Which biaxial strain in the (001) plane brings the density of CdHgTeSe (Pmm2) to 6.90 g/cm³? We accept anything within 0.01 g/cm³. To find out, we run r2SCAN+rVV10 in VASP. Nothing between the listed points is computed. The available settings are -3, -2, -1 and 0 %.

The first run is at 0 %. It gives 6.78 g/cm³.

The value came out too low. What we know is that stretching a crystal usually lowers its density. So -2 % is the sensible next step. It gives 6.86 g/cm³.

A linear estimate from the last two points puts the target near -3.0 %. We run at -3 %, the closest available setting. That gives 6.90 g/cm³.

That result falls inside the tolerance. The search ends here, with three runs in total.